At what thickness of a film with (11-20) faces does the electron affinity of InN (wurtzite) reach 4.47 eV, within 0.03 eV? We answer this with PBEsol calculations in Quantum ESPRESSO 7.5. Pick from 3.5, 5.3, 7.1 and 8.8 Å. Those are the only settings we can run.

We start at 8.8 Å. The result is 5.00 eV. Since the first setting was at the end of the list and gave a value that is too high, the remaining settings all lie on one side. We take 5.3 Å. The result is 4.87 eV. The value moved toward the target, but not all the way. The next setting is 3.5 Å, further on. There we get 4.45 eV. That falls within the tolerance. We are done after three runs.